Goal: which of 12 crystals of three elements has a volume per atom of 11.981 Å³, within 0.800 Å³? Volume per atom calculated one candidate at a time, with MACE-MPA-0 in MACE.

Table of candidates with their known mean atomic mass:

```
candidate         mean atomic mass (u)
Pt5SiSb (P4/mmm)                   161
SnPbO3 (R3m)                        75
CuSnO3 (R3c)                        46
Mg10CdPb (P-62m)                    47
Cs2TeI6 (Fm-3m)                    128
Ti3NbN4 (Pmmm)                      37
Zn3CdTe4 (R3m)                     102
SrHfO3 (Cmcm)                       63
Zn3AsP (Pmm2)                       60
Nb2Si3C5 (P3m1)                     33
Li2GaPd (F-43m)                     48
LaAl3Au (I4mm)                      83
```

We pick using a trend seen before in crystals of three elements. Those with a higher mean atomic mass mostly have a larger volume per atom. The trend is not assumed beyond crystals of three elements.

First candidate: SnPbO3. Volume per atom: 14.396 Å³.

Too high. Next comes Zn3AsP, whose mean atomic mass is lower at 60 u. Its result is 19.832 Å³.

Result for Zn3AsP went the wrong way. Mean atomic mass alone does not decide it. Continuing. Over target, so lower mean atomic mass next. Candidate Nb2Si3C5, mean atomic mass 33 u. Result: 11.967 Å³.

This is the one. We stop here.